Selecting from films that contain fluorine by ionisation energy

The goal is an ionisation energy of 4.68 eV, within 0.09 eV. We test 9 films that contain fluorine one by one, using LDA in GPAW. We used structures relaxed with PBE. The table lists the band gap of each candidate, taken from earlier calculations.

```
candidate       crystal structure                    film  band gap (eV)
SrPbF4(11-20)                R-3m                   8.4 Å           4.74
CsKY2F8(11-20)                  –  8 Å, Cs at the surface           6.30
KAlF4(100)                  I-4m2                  18.3 Å           5.79
LiAgF2(110)                Pmn2_1                   8.5 Å           1.64
YTeF(100)                  P4/nmm                  10.1 Å           0.94
PbF2(111)                fluorite                   3.5 Å           3.36
Al4As3F3(010)                  Cm                   7.9 Å           1.76
KYF4(11-20)                     –   8 Å, K at the surface           6.31
SnF2(001)                P4_12_12                  10.6 Å           3.12
```

For films that contain fluorine, band gap and ionisation energy mostly rise together in earlier results. A larger band gap therefore suggests a higher ionisation energy. The search begins with Al4As3F3(010), which gives 5.75 eV. This is too high, so a crystal with a smaller band gap is next: YTeF(100), with 0.94 eV. It gives 4.63 eV. The tolerance is met. The search is complete after two runs.